Calculations with PBE+D3(BJ) in VASP 6.6.1 are used to determine the pressure at which the minimum optical phonon frequency of SbI3 (R-3) equals 41 cm⁻¹, within 1 cm⁻¹. The settings at which a calculation may be performed are restricted to 0, 2, 4 and 8 GPa.

A first run is made at 4 GPa, and a value of 45 cm⁻¹ is obtained. As the result lies too high and one run gives no direction, a second calculation is carried out at 2 GPa. It yields 41 cm⁻¹. This value is accepted, as it lies within the tolerance of the target.